This search looks among 11 crystals of two elements for one whose band gap is 1.972 eV within 0.200 eV, calculating candidates one by one with RPBE in GPAW. The crystal structures used here had been relaxed beforehand with a different method, PBE+D3(BJ).

The mean atomic mass is already known for every candidate and is listed in the table below.

```
candidate          mean atomic mass (u)
ZrS2 (CdI2 type)                     52
AsF5 (I4/m)                          28
BiF5 (I4/m)                          51
NbSe2 (R3m)                          84
HfS2 (CdI2 type)                     81
SnSe2 (CdI2 type)                    92
HfTe2 (CdI2 type)                   145
HfO2 (CdI2 type)                     70
Sb2Se3 (R-3m)                        96
WSe2 (P6_3/mmc)                     114
ZrCl4 (C2/c)                         47
```

Since earlier results for crystals of two elements show a higher mean atomic mass mostly accompanying a smaller band gap, the search among them relied on this tendency.

We begin with Sb2Se3, which gives 0.000 eV.

To raise the result, we choose a crystal with a lower mean atomic mass, ZrS2 at 52 u, which gives 0.620 eV.

Since the result lies below the target, we turn to a crystal with a lower mean atomic mass, namely AsF5 (28 u), which yields 3.812 eV.

From the last two results, a linear estimate suggests a mean atomic mass of about 42 u. Among the remaining crystals, ZrCl4 (47 u) lies nearest and gives 3.526 eV.

The result is above the target, so BiF5, with a higher mean atomic mass of 51 u, is calculated next and gives 2.079 eV.

This is the crystal that was sought, and the search ends here.